The question to be answered is at which thickness of a film with (110) faces the band gap of NaNO2 (Imm2) reaches 2.52 eV, within 0.02 eV. It is answered by calculations with PBE in GPAW. All structures used here had been relaxed beforehand, with r2SCAN. Calculations can be carried out at the following settings only: 6.1, 9.1, 12.1 and 15.2 Å.

First, the calculation is carried out at 12.1 Å. The result is 2.46 eV.

This is too low, and from a single run the direction of the next step cannot be known. A second run is therefore made at 9.1 Å, giving 2.51 eV. This value is accepted, as it lies within the tolerance of the target.